Finding the biaxial strain in the (001) plane that gives MgNi3C (Pm-3m) a target mean nearest-neighbour distance

At which biaxial strain in the (001) plane does the mean nearest-neighbour distance of MgNi3C (Pm-3m) come to 2.0104 Å, within 0.0030 Å? To answer this, PBEsol calculations are run in the unnamed plane-wave code at several settings. Only the settings -3.6, -2.4, -1.2 and 0 % can be computed.

Starting at 0 %, the calculation returns 2.0423 Å.
The current result is too high. Since stretching a crystal usually moves its atoms apart, the next setting is chosen on the side that corrects this, which is -2.4 %. It gives 2.0085 Å.
That is close enough to the target of 2.0104 Å, and the search stops after two runs.
If the results are interpolated, the setting for exactly 2.0104 Å comes out at about -2.27 %.